### AlN (zinc blende): birefringence as a function of strain along [001] under uniaxial stress

The aim was to find the strain along [001] under uniaxial stress at which the birefringence of AlN (zinc blende) reached 0.006, within 0.001. This was determined by calculations with PBEsol in Quantum ESPRESSO. The calculations used structures that had previously been relaxed with PBE. The calculations were restricted to -2, -1, 0, +1 and +2 %, and no other settings were available.

The search began at 0 %, where the result was 0.000.

This was lower than the target. A single result did not show in which direction to move, so the calculation was repeated at −1 %, which gave 0.003.

The last two results, joined by a straight line, pointed to roughly −2.0 %. Since −2 % was the nearest available setting, the run was made there, giving 0.006.

The value was within the tolerance, so the search concluded after three runs.